**Solving for the biaxial strain in the (100) plane at which In4As3P (Cmm2) reaches a target density**

We seek the biaxial strain in the (100) plane at which In4As3P (Cmm2) has a density of 5.173 g/cm³, within 0.010 g/cm³. The calculations use GFN1-xTB in tblite 0.8.0. The available settings are 0, +1.2, +2.4 and +3.6 %. No others can be used.

The search begins at +1.2 %. This gives 5.303 g/cm³. The value so far is too high. We know that stretching a crystal usually lowers its density. The next setting is therefore +3.6 %. It gives 5.169 g/cm³.

The result is close enough to 5.173 g/cm³. No further run is needed. Interpolated between runs, the exact target of 5.173 g/cm³ lies near +3.53 %.